**Searching crystals that contain scandium for a target band gap**

Which of 12 crystals that contain scandium has a band gap of 3.752 eV, within 0.100 eV? To find out, we calculate the band gap with PBE in CP2K 2026.2 for one candidate after another. The crystal structures were relaxed beforehand with a different method, PBEsol.

Each candidate's mean atomic mass is known in advance and appears in the table below.

| candidate | mean atomic mass (u) |
|---|---|
| ScAl2Cu3O6 (C2/m) | 32.13 |
| Sc3AlO6 (Cm) | 25.78 |
| YScIn2N4 (Cm) | 52.44 |
| ScGe2SbTe5 (Cm) | 105.55 |
| ScMn2InO6 (P-3m1) | 36.56 |
| YSc3Ga2N6 (Cm) | 37.27 |
| ScTi3O4 (Cmmm) | 31.57 |
| Sc2InN3 (P3m1) | 41.13 |
| Sc2AlAs3 (P-6m2) | 56.94 |
| La2ScTiO6 (Fm-3m) | 46.66 |
| ScGaP2O8 (P-4) | 25.38 |
| ScNbO4 (P2/c) | 33.64 |

The choice is guided by what earlier results show for crystals that contain scandium: where the mean atomic mass is higher, the band gap is mostly smaller.

1. First we calculate YSc3Ga2N6, which gives 2.012 eV.
2. The value lies below the target. The next candidate, ScGaP2O8, has a lower mean atomic mass of 25.38 u and yields 4.979 eV.
3. A linear estimate from the last two results points to a mean atomic mass of about 30.30 u. The closest candidate left is ScTi3O4, at 31.57 u. It gives 0.000 eV.
4. From a linear estimate based on the last two results, the target should lie at a mean atomic mass of roughly 26.91 u. We take Sc3AlO6, whose mean atomic mass of 25.78 u is nearest, and get 3.721 eV.

This crystal is the one the search was for. It took four runs to find it.